**Search among crystals of three elements for a given density**

Out of 12 crystals of three elements, I want one whose density comes to 2.93 g/cm³ within 0.20 g/cm³. The calculations use PBE in VASP, and I do them for one candidate at a time.

The table below gives the known mean atomic mass of each candidate.

```
candidate  structure  mean atomic mass (u)
ZnCdSe2       P6/mmm                 83.93
KHoC          P6/mmm                 72.01
In4PtSe        F-43m                122.22
TaSe2F        P4/mmm                 89.47
TaBr3F         Pm-3m                 87.93
SrInCl3         R-3c                 61.76
Na3VS          Pm-3m                 30.39
LiNbO3          R-3m                 29.57
Zr2SiC        P4/mmm                 55.64
Al3InAs4       I-42m                 61.93
ZrAgW         P4/mmm                127.64
TlSnH3         F-43m                 65.22
```

Earlier results for crystals of three elements show that those with a higher mean atomic mass mostly have a higher density. I used this to guide the choice.

First run: ZnCdSe2, giving 4.41 g/cm³. Since the result is above the target, I picked a crystal with a lower mean atomic mass: SrInCl3, at 61.76 u. It gives 2.86 g/cm³. That is within tolerance of the target, so this is the crystal the search was for.